Here the candidates are 11 films with (11-20) faces, and the target is a surface energy of 2.88 J/m² within 0.10 J/m². We compute it with PET-MAD-S 1.6 in UPET for one crystal at a time. The table below lists the mean nearest-neighbour distance for each candidate, taken from earlier calculations.

```json
[
  {"candidate": "ZnHgSeS(11-20)", "crystal structure": "P3m1", "film": "8.0 Å", "mean nearest-neighbour distance (Å)": 2.3947},
  {"candidate": "SnPb2Se3(11-20)", "crystal structure": "P-3m1", "film": "8.5 Å", "mean nearest-neighbour distance (Å)": 2.8068},
  {"candidate": "VSi2(11-20)", "crystal structure": "P6_222", "film": "7.5 Å", "mean nearest-neighbour distance (Å)": 2.4386},
  {"candidate": "ZnCd2Te2S(11-20)", "crystal structure": "P3m1", "film": "6.5 Å", "mean nearest-neighbour distance (Å)": 2.5562},
  {"candidate": "Ti2CN(11-20)", "crystal structure": "R-3m", "film": "6.0 Å", "mean nearest-neighbour distance (Å)": 1.9966},
  {"candidate": "MgZnTe2(11-20)", "crystal structure": "P3m1", "film": "13.4 Å", "mean nearest-neighbour distance (Å)": 2.6593},
  {"candidate": "AlGaSbAs(11-20)", "crystal structure": "R3m", "film": "8.4 Å", "mean nearest-neighbour distance (Å)": 2.4904},
  {"candidate": "Y2ScInN4(11-20)", "crystal structure": "R3m", "film": "6.7 Å", "mean nearest-neighbour distance (Å)": 2.1632},
  {"candidate": "ZrHfN2(11-20)", "crystal structure": "P-6m2", "film": "6.3 Å", "mean nearest-neighbour distance (Å)": 2.1478},
  {"candidate": "Al2AsP(11-20)", "crystal structure": "P3m1", "film": "4.0 Å", "mean nearest-neighbour distance (Å)": 2.3220},
  {"candidate": "Al2GaInN4(11-20)", "crystal structure": "P3m1", "film": "6.5 Å", "mean nearest-neighbour distance (Å)": 1.8690}
]
```

Among films with (11-20) faces, a larger mean nearest-neighbour distance has so far mostly gone with a lower surface energy. This guides the choice of the next candidate.

1. The first candidate is Y2ScInN4(11-20), and its surface energy comes out as 2.09 J/m².
2. With the value too low, the next choice is Ti2CN(11-20), which has a smaller mean nearest-neighbour distance of 1.9966 Å and gives 3.44 J/m².
3. Drawing a straight line through the last two results, we expect the target at a mean nearest-neighbour distance of roughly 2.0657 Å. We take ZrHfN2(11-20) (2.1478 Å) and obtain 2.65 J/m².

So the search finds nothing. Taken together, the results and the search rule say the mean nearest-neighbour distance of the wanted crystal should lie between 1.9966 Å and 2.1478 Å. When we check the candidates still left, none lies in that range. For the record, the best result was 2.65 J/m², for ZrHfN2(11-20).